We searched 11 films that contain aluminium for a band gap of 1.300 eV (within 0.060 eV). The band gap of each candidate was computed in turn with LDA in the unnamed code. Each candidate's mean nearest-neighbour distance is already available from earlier calculations, and we list these values here.

| candidate | crystal structure | film | mean nearest-neighbour distance (Å) |
|---|---|---|---|
| Al2GaInN4(100) | I-4 | 4.5 Å | 1.79 |
| Al4C3(11-20) | R-3m | 6.6 Å | 1.94 |
| AlGaBiAs(11-20) | R3m | 8.4 Å | 2.50 |
| Al7Ga(11-20) | R-3m | 6.9 Å | 2.74 |
| Mg2ZnAl3(11-20) | – | 9 Å, Zn at the surface | 2.71 |
| GaAlP2(11-20) | P3m1 | 5.7 Å | 2.31 |
| AlN(110) | zinc blende | 18.5 Å | 1.86 |
| HfAl3(100) | I4/mmm | 3.9 Å | 2.68 |
| Al5Ag(001) | P2/m | 6.9 Å | 2.81 |
| Al2GaP3(11-20) | P3m1 | 9.6 Å | 2.32 |
| MgAl(11-20) | – | 9 Å, Mg at the surface | 2.84 |

In earlier results for films that contain aluminium, candidates with a larger mean nearest-neighbour distance mostly had a smaller band gap, so we let the mean nearest-neighbour distance steer the search.

The first candidate is Al5Ag(001), with a band gap of 0.000 eV.

Being below the target, this calls for a candidate with a smaller mean nearest-neighbour distance. GaAlP2(11-20), at 2.31 Å, gives 1.076 eV.

Since the value is too low, the next candidate should have a smaller mean nearest-neighbour distance. We chose AlN(110), with 1.86 Å, and found 2.801 eV.

The result exceeds the target, which points to a larger mean nearest-neighbour distance. We therefore take Al4C3(11-20) (1.94 Å) and obtain 1.395 eV.

At this point the search ends without a match. Going by the results so far and the rule that guided the search, the crystal we are looking for should have a mean nearest-neighbour distance between 1.94 Å and 2.31 Å, yet none of the untried candidates falls in that range. The closest we came was Al4C3(11-20), with 1.395 eV.